Take MgSn3O4 (Amm2). We change its biaxial strain in the (001) plane until the density is 5.321 g/cm³, within 0.010 g/cm³. The calculations are PET-MAD-S 1.6+D3(BJ), done in UPET. The catch is that runs exist for -0.8, 0, +0.8 and +1.6 % and for nothing in between.

We start at -0.8 %. The result is 5.346 g/cm³.

Right now we are too high. From physics, stretching a crystal usually lowers its density. So the next run should use +0.8 %. That run gives 5.219 g/cm³.

The target lies between the results at -0.8 % and +0.8 %. So we try 0 %, which is in between. It gives 5.277 g/cm³.

The target 5.321 g/cm³ is between two neighbouring settings, -0.8 % and 0 %. Each result is outside the tolerance. The closer of the two is -0.8 %, which gives 5.346 g/cm³. If we connect the two results with a straight line, it reaches the target at about -0.51 %.